Among 9 crystals of space group Pmma, a crystal with a density of states near the Fermi level within 0.020 states/eV per atom of 0.670 states/eV per atom is sought. Each candidate is calculated in turn with PBE, using Quantum ESPRESSO.

For each candidate, the mean nearest-neighbour distance from earlier calculations is given in the table.

| candidate | mean nearest-neighbour distance (Å) |
|---|---|
| PtMo | 2.75 |
| TaNbN2 | 2.21 |
| ZrWN2 | 2.22 |
| TiNbRu2 | 2.65 |
| PtW | 2.76 |
| SiC | 1.76 |
| TiRu2W | 2.61 |
| HgPbO2 | 2.36 |
| Pd2SiGe | 2.56 |

For crystals of space group Pmma, earlier results indicate that the density of states near the Fermi level is mostly higher where the mean nearest-neighbour distance is larger. The choice of candidates follows this. The first candidate is Pd2SiGe, with a density of states near the Fermi level of 0.255 states/eV per atom. Being below the target, this calls for a larger mean nearest-neighbour distance. PtMo, at 2.75 Å, gives 0.746 states/eV per atom. This lies above the target. With its smaller mean nearest-neighbour distance of 2.65 Å, TiNbRu2 is calculated next and gives 0.661 states/eV per atom. This result lies within the tolerance, so this crystal is the one looked for.